There are 11 crystals with the half-Heusler structure that contain antimony to choose from, and the aim is a minimum optical phonon frequency of 141 cm⁻¹, within 4 cm⁻¹. Each candidate's minimum optical phonon frequency is computed separately at the PBEsol level in GPAW 26.7.0. The volume per atom of every candidate is already known from previous calculations. The values are as follows.

| candidate | volume per atom (Å³) |
|---|---|
| CaAuSb | 25.2 |
| MgCuSb | 19.5 |
| VFeSb | 15.7 |
| CdAuSb | 23.4 |
| InNiSb | 19.6 |
| TaFeSb | 17.0 |
| CdHgSb | 26.5 |
| MnNiSb | 16.4 |
| NbCoSb | 17.1 |
| MnAuSb | 21.3 |
| NbFeSb | 17.0 |

Earlier results for crystals with the half-Heusler structure that contain antimony show that those with a larger volume per atom mostly have a lower minimum optical phonon frequency, and this guides the choice of candidate.

Starting with CdHgSb, one obtains a minimum optical phonon frequency of 76 cm⁻¹.

As the result falls short of the target, the next candidate should have a smaller volume per atom. MnAuSb, with 21.3 Å³, yields 130 cm⁻¹.

Of the candidates not yet calculated, InNiSb, with a volume per atom of 19.6 Å³, lies nearest to the linear estimate of 20.2 Å³. It gives 143 cm⁻¹.

The result agrees with the target of 141 cm⁻¹ to within the tolerance, so this crystal is the one required.